### Screening films with (010) faces that contain oxygen for a wanted electron affinity

Search over 16 films with (010) faces that contain oxygen for an electron affinity of 4.619 eV within 0.100 eV. Method: PBE in VASP, one candidate per run.

Earlier calculations give the band gap of each candidate:

| candidate | crystal structure | film | band gap (eV) |
|---|---|---|---|
| LaLuO3(010) | P2_1/m | 3.8 Å | 3.15 |
| HfO2(010) | P2_1/c | 10.4 Å | 1.79 |
| SiO2(010) | Cc | 4.4 Å | 5.35 |
| Ca2PbO4(010) | Pbam | 5.0 Å | 1.75 |
| YTaPb2O6(010) | Amm2 | 9.3 Å | 2.51 |
| AlInO3(010) | Cc | 12.3 Å | 2.06 |
| ScTaO4(010) | C2/c | 10.8 Å | 3.63 |
| TaPO(010) | P2_1/c | 5.7 Å | 0.17 |
| NaNO2(010) | Imm2 | 8.2 Å | 1.79 |
| ZnCdO2(010) | Pmc2_1 | 6.1 Å | 0.95 |
| Si2SeC2O7(010) | – | 8 Å, Se at the surface | 2.34 |
| BaAu2PbO4(010) | C2/m | 7.6 Å | 0.20 |
| MgBe3O4(010) | Cm | 5.7 Å | 4.05 |
| Ba2LaNbO6(010) | C2/m | 6.1 Å | 2.22 |
| RbAlO2(010) | Pna2_1 | 11.9 Å | 2.80 |
| LaTaO4(010) | Cmc2_1 | 7.5 Å | 3.26 |

For films with (010) faces that contain oxygen, earlier results link a larger band gap mostly to a smaller electron affinity. The next candidate is picked accordingly. The first run, for SiO2(010), gives 2.910 eV. Too low. Next is LaTaO4(010), whose band gap is smaller (3.26 eV). Result: 3.057 eV. Too low, hence Ca2PbO4(010), with band gap 1.75 eV, which is smaller. It gives 3.298 eV. The result is too low. BaAu2PbO4(010), with the smaller band gap of 0.20 eV, follows and gives 4.603 eV. This matches 4.619 eV within the tolerance, so this crystal is the one looked for.